Finding the thickness of a film with (100) faces at which WMoSi4 (C2/m) reaches a target density of states near the Fermi level

Using PBE in FLEUR, I look for the thickness of a film with (100) faces at which WMoSi4 (C2/m) reaches a density of states near the Fermi level of 0.28 states/eV per atom, within 0.04 states/eV per atom. Structures had been relaxed with PBEsol prior to these runs. I can run calculations only at the following settings: 3.9, 7.8, 11.7 and 15.6 Å.

Run one, at 7.8 Å: 0.51 states/eV per atom. The value is above the target. To find the direction, I run a second point at 3.9 Å, which gives 1.15 states/eV per atom. Wrong direction. I switch to 11.7 Å on the other side and get 0.39 states/eV per atom. The last step went the right way but not far enough, so I go on to 15.6 Å. It gives 0.29 states/eV per atom. This result lies within the tolerance of the target, and I stop after four runs.